This page records a search for the biaxial strain in the (001) plane that brings the c-axis product of resistivity and mean free path of Rh (fcc) to 3.016 ×10⁻¹⁶ Ω m² (tolerance 0.010 ×10⁻¹⁶ Ω m²), using PW91 in SIESTA. I used structures that had already been relaxed with PBEsol. Runs are possible at -1.6, -0.8, +0.8 and +1.6 % and at no other settings.

I began with +0.8 % and got 3.228 ×10⁻¹⁶ Ω m².

The result is too high. I made a second run at -1.6 % to find the direction, and it gives 3.015 ×10⁻¹⁶ Ω m². The target of 3.016 ×10⁻¹⁶ Ω m² is met within the tolerance, and the search stops.